Target: an in-plane stress of 6.3 GPa (tolerance 0.7 GPa) for ZrHf2TiO8 (P-42m), adjusted through the biaxial strain in the (001) plane. Method: PBEsol, the unnamed code. The computed settings are restricted to -1.5, -0.75, +0.75 and +1.5 %.

The search starts at +0.75 %, with a result of 3.2 GPa. The result is too low. The side of the next step is fixed by the fact that more stretching needs more tensile stress, and the run at +1.5 % gave 6.3 GPa. This meets the target within the tolerance, so the search terminates.